This search runs through 8 crystals that contain oxygen to find a density of 2.2 g/cm³, allowing 0.2 g/cm³. Calculations with SevenNet-0 in SevenNet are done for one crystal at a time.

The table gives the known mean atomic mass for every candidate.

```
candidate   structure  mean atomic mass (u)
TiGaO3            R3c                 33.12
WMoO6          P2_1/m                 46.97
LaAlO3           P3m1                 42.78
Si2P2O         Cmc2_1                 26.82
Hf2TiO6          Immm                 55.65
Zr3HfO8          Amm2                 48.35
Hf2TiPb3O9       P3m1                 78.03
LuYGa2O6       P4/mmm                 49.93
```

In earlier results for crystals that contain oxygen, the mean atomic mass and the density mostly rise together: a higher mean atomic mass comes with a higher density. The search uses this. The search starts with WMoO6, which gives 5.4 g/cm³. To bring the value down, a candidate with a lower mean atomic mass is taken: TiGaO3, at 33.12 u. The result is 5.2 g/cm³. A value above the target calls for a lower mean atomic mass. The choice is Si2P2O, whose mean atomic mass is 26.82 u, and its result is 2.3 g/cm³. The result matches the target of 2.2 g/cm³ within the tolerance. This crystal is the one looked for.